This search looks for a crystal with a Young's modulus of 31.4 GPa, within 6.0 GPa, among 9 crystals of space group Amm2 that contain oxygen. The Young's modulus is calculated with SevenNet-0+D3(BJ) in SevenNet 0.13.0, one candidate at a time.

Earlier calculations give the volume per atom for every candidate. They are listed below.

```
candidate	volume per atom (Å³)
RbK3Ni2O4	20.466
KLaTi2O6	11.988
KLaSn2O6	13.575
KScSn2O6	13.483
Bi4BrCl3O4	19.123
Li8SiGeO8	9.232
HfTiPb2O6	13.597
Rb3KNi2O4	21.794
Sr2ZrTiO6	13.542
```

Earlier results for crystals of space group Amm2 that contain oxygen show that those with a larger volume per atom mostly have a lower Young's modulus. This guides the choice of candidates. HfTiPb2O6 is calculated first. It gives 106.0 GPa. This result is too high. The next candidate therefore has a larger volume per atom. It is Bi4BrCl3O4, with a volume per atom of 19.123 Å³. Its result is 64.0 GPa. Since the value is too high, the next crystal needs a larger volume per atom. Rb3KNi2O4 has a volume per atom of 21.794 Å³. Its calculated value is 31.9 GPa. The calculation for Rb3KNi2O4 yields 31.9 GPa, which satisfies the target. No further candidates are needed. The search used three runs.